**Matching a formation energy specification within crystals of space group Cc**

To find which of 9 crystals of space group Cc reaches a formation energy of -2.5226 eV/atom (within 0.0800 eV/atom), candidates were run one by one with r2SCAN in VASP.

The table below lists the mean nearest-neighbour distance of each candidate, taken from earlier calculations.

```
candidate  mean nearest-neighbour distance (Å)
Zr2N2O                                   2.066
AlGa2As3                                 2.452
GaInS3                                   2.289
Al3BP4                                   2.174
AlGa2P3                                  2.360
Ga2Te2Se                                 2.478
Ga2Te3                                   2.606
Mg2VInO6                                 1.897
AlGa2Sb3                                 2.659
```

Among crystals of space group Cc, a larger mean nearest-neighbour distance has mostly gone with a higher formation energy in earlier results, and the search uses this as a guide.

1. The first candidate is AlGa2As3, and its formation energy comes out as -0.5040 eV/atom.
2. With the result too high, the search moves to Mg2VInO6, whose mean nearest-neighbour distance is 1.897 Å, a smaller value. It yields -2.4830 eV/atom.

That matches the target of -2.5226 eV/atom, and the search ends after two runs.